Using HSE06 in VASP, the minimum direct gap was computed candidate by candidate to find, among 10 crystals of space group C2, one at 5.736 eV within 0.200 eV. The crystal structures had been relaxed with PBEsol before these calculations. The previously known mean atomic mass of the candidates is tabulated below.

| candidate | mean atomic mass (u) |
|---|---|
| LiGaAs2O7 | 31 |
| In2Au2Te3S | 130 |
| BaTi2O5 | 39 |
| In2Cu2Te3S | 96 |
| SiGeO4 | 27 |
| ZnSi2GeO7 | 28 |
| ZrSi3O8 | 25 |
| In2Ag2Te3S | 108 |
| ZrSi2O6 | 27 |
| Lu2NbVO8 | 52 |

Earlier results for crystals of space group C2 showed that those with a higher mean atomic mass mostly had a smaller minimum direct gap. This trend guided the choice of candidates.

1. We began with ZrSi2O6, which gave 7.215 eV.
2. The result exceeded the target, so a candidate with a higher mean atomic mass was calculated next. For BaTi2O5, with 39 u, the result was 4.081 eV.
3. A straight line through the last two results placed the target at a mean atomic mass of about 33 u. Of the remaining candidates, LiGaAs2O7 came closest, with 31 u, and gave 4.779 eV.
4. To raise the result, we selected ZnSi2GeO7, whose mean atomic mass of 28 u was lower, and obtained 5.655 eV.

The search among crystals ended here, as this candidate matched the target within the tolerance.